### Locating the biaxial strain in the (0001) plane that gives Ga4Se3S (P3m1) a chosen minimum direct gap

For Ga4Se3S (P3m1), the question is which biaxial strain in the (0001) plane gives a minimum direct gap of 1.15 eV, to within 0.05 eV. It is answered with r2SCAN+D3(BJ) calculations in GPAW 26.7.0. The geometries used were relaxed with PBE+D3(BJ) in advance. The available settings are limited to -2, -1, 0, +1 and +2 %.

The first run, at 0 %, gives 1.37 eV. The value is too high. With only one run the direction is unknown, so a second run follows at +2 %, giving 0.90 eV. A linear estimate from the last two runs puts the target near +0.9 %. The closest setting available, +1 %, gives 1.13 eV. The result is close enough to the target, and no further runs are needed.